I search 8 crystals that contain ruthenium for a maximum zone-centre phonon frequency without LO shift of 251.75 cm⁻¹, allowing 6.00 cm⁻¹. One candidate at a time, I compute the maximum zone-centre phonon frequency without LO shift with r2SCAN in GPAW. Known in advance is the mean atomic mass of each candidate, as follows.

```
candidate  structure  mean atomic mass (u)
RuP2            Pnnm                    54
Al2CuRu       P4/mmm                    55
MnRu       CsCl type                    78
VRu        CsCl type                    76
PtRu          P4/mmm                   148
GaRu       CsCl type                    85
RuSi       CsCl type                    65
V2RuMo       Heusler                    75
```

Among crystals that contain ruthenium, a higher mean atomic mass has mostly gone with a lower maximum zone-centre phonon frequency without LO shift in earlier results, and this guides my choice.

I begin with MnRu and get a maximum zone-centre phonon frequency without LO shift of 228.40 cm⁻¹. Too low. I move to a lower mean atomic mass and choose V2RuMo (75 u), which gives 255.83 cm⁻¹. This crystal meets the requirement, and the search ends.